## Selecting among crystals that contain copper by density

Using MACE-MPA-0 in MACE 0.3.16, the density was computed candidate by candidate to find, among 11 crystals that contain copper, one at 7.9 g/cm³ within 0.3 g/cm³. Each candidate is listed below together with its known mean atomic mass.

| candidate | structure | mean atomic mass (u) |
|---|---|---|
| TiCu | NiAs type | 56 |
| TlCuO2 | P6_3/mmc | 75 |
| InCu2Ag | F-43m | 87 |
| CuPt | Amm2 | 129 |
| CdCu2GeO4 | P-3m1 | 47 |
| MnAlCdCu | P4mm | 64 |
| Ti2AlCu | Pmmm | 47 |
| AlCuPt | Imma | 95 |
| Sr3Cu2O5 | Immm | 47 |
| Mg3Cu5O8 | Pm | 32 |
| Ta2CuAgS4 | P3m1 | 83 |

Earlier results for crystals that contain copper showed that those with a higher mean atomic mass mostly had a higher density. This trend guided the choice of candidates. The first candidate was MnAlCdCu, with a calculated density of 7.2 g/cm³. This result was too low, so a crystal with a higher mean atomic mass was taken next: TlCuO2, with 75 u, gave 7.8 g/cm³. This crystal was accordingly the one sought, and no further candidates were examined after two runs.